We are looking for a crystal among 9 crystals of three elements with an effective electron mass of 0.603 mₑ, give or take 0.020 mₑ. Each candidate is calculated in turn with PBE+D3 in CP2K. The crystal structures had been relaxed with PBEsol before these calculations. The table below lists the band gap for each candidate, as found in earlier calculations.

| candidate | structure | band gap (eV) |
|---|---|---|
| Si4GeC5 | P3m1 | 1.46 |
| Li8PbO6 | R-3 | 2.69 |
| AlGa2N3 | Cmc2_1 | 2.69 |
| AlGaS3 | Cm | 1.30 |
| KLiS2 | P3m1 | 1.38 |
| AlIn4N5 | C2/m | 0.49 |
| ZnSiO3 | R32 | 3.22 |
| Cd5SeS4 | R3m | 0.76 |
| CaClF | P4/nmm | 5.63 |

Earlier results for crystals of three elements show that those with a larger band gap mostly have a larger effective electron mass. We use that to pick the next candidate.

The first candidate, Li8PbO6, gives 0.676 mₑ. That is too high, so we pick a crystal with a smaller band gap next: KLiS2, whose band gap is 1.38 eV. It gives 0.611 mₑ. This crystal meets the target of 0.603 mₑ within the tolerance, and the search ends.